The aim is to find, by calculation with r2SCAN+D3(BJ) in VASP, the shear strain between [1-100] and [11-20] for which the mean nearest-neighbour distance of SnS2 (CdI2 type) equals 2.552 Å within 0.001 Å. Calculations are available at 0, +1.2, +2.4 and +3.6 % and at no other settings.

We begin at +1.2 %, where the calculation yields 2.560 Å. With only one value, and that one above the target, the direction of the next step is not yet known. A run at +2.4 % is therefore added, giving 2.552 Å. This lies within the tolerance of the target, and the search ends after two runs.